# Search over share of P replaced by As for a target bulk modulus in AlGa2P3 (Cc)

At which share of P replaced by As does the bulk modulus of AlGa2P3 (Cc) reach 76 GPa, within 1 GPa? Calculations with MACE-MPA-0 in MACE answer this. At settings other than 16.7, 50, 83.3 and 100 %, no runs can be done.

At 100 %, the first run gives 72 GPa.

A first run at the outermost setting fell short, giving a value that was too low. Settings on the opposite side are all that remain. At 83.3 %, the result is 76 GPa.

This falls within the tolerance, so the search for 76 GPa ends with two runs.